The band gap of crystals that contain arsenic: a screening for a specified value

This search aims to identify, among 13 crystals that contain arsenic, one whose band gap equals 1.77 eV within 0.04 eV. The band gap of each candidate is computed individually with G0W0@PBE in VASP 6.6.1. All calculations used structures that had previously been relaxed with PBEsol.

Values of mean atomic mass, already available for each candidate, are as follows.

| candidate | mean atomic mass (u) |
|---|---|
| Al4Sb3As (P-43m) | 68.52 |
| Al3InAs4 (Amm2) | 61.93 |
| Al4AsP3 (P3m1) | 34.47 |
| Al3InAs4 (Cm) | 61.93 |
| Ga3AlAs4 (P-4m2) | 66.98 |
| Al3GaSb2As2 (P-4m2) | 68.00 |
| Al2Ga2SbAs3 (Fmm2) | 67.49 |
| K4HgAs2 (R-3m) | 72.40 |
| Al4As3P (P-43m) | 45.46 |
| Al4SbAs2P (I-4) | 51.31 |
| Al2BAs3 (I-4m2) | 48.26 |
| Al2GaAs3 (I-4m2) | 58.08 |
| Li2NbAsO6 (R3) | 27.77 |

The choice of the next candidate is guided by earlier results for crystals that contain arsenic, in which a higher mean atomic mass is mostly accompanied by a smaller band gap.

1. Beginning with Al2Ga2SbAs3, the calculation yields a band gap of 1.21 eV.
2. Because the result lies below the target, the choice falls on a crystal with a lower mean atomic mass, namely Al2GaAs3 (58.08 u). The calculated value is 1.92 eV.
3. As the value is too high, a candidate with a higher mean atomic mass is selected, namely Al3InAs4 (Amm2), with 61.93 u. Its result is 1.75 eV.

The crystal thus meets the target of 1.77 eV, and the search concludes.